We look for the pressure that brings the lattice parameter a of MoSnS4 (Imma) to 6.6260 Å, with a tolerance of 0.0040 Å. The calculations use SevenNet-0 as implemented in SevenNet. Runs can be carried out at 0, 0.5, 1 and 1.5 GPa but not in between or beyond these settings.

Our first run is at 0 GPa and gives 6.6513 Å. It is well established that pressure usually shortens the lattice parameters. With the current value too high, the sensible next choice is 0.5 GPa, and it yields 6.6234 Å. With the result inside the tolerance around the target of 6.6260 Å, the search is complete.